At what thickness of a film with (111) faces does the band gap of CdF2 (fluorite) reach 3.357 eV, to within 0.009 eV? We answer this with calculations using revTPSS in VASP. Before these calculations, the structures were relaxed with a different method, r2SCAN. Only the settings 6.2, 9.3, 12.5 and 15.6 Å are open to calculation, and no values in between can be tried.

The search opens with a run at 9.3 Å, which gives 3.427 eV. Too high, then. One point says nothing about direction, so we add a run at 15.6 Å and obtain 3.322 eV.

With the target between the values at 9.3 Å and 15.6 Å, the next setting is 12.5 Å. There we find 3.362 eV. This meets the tolerance, and no further runs are needed.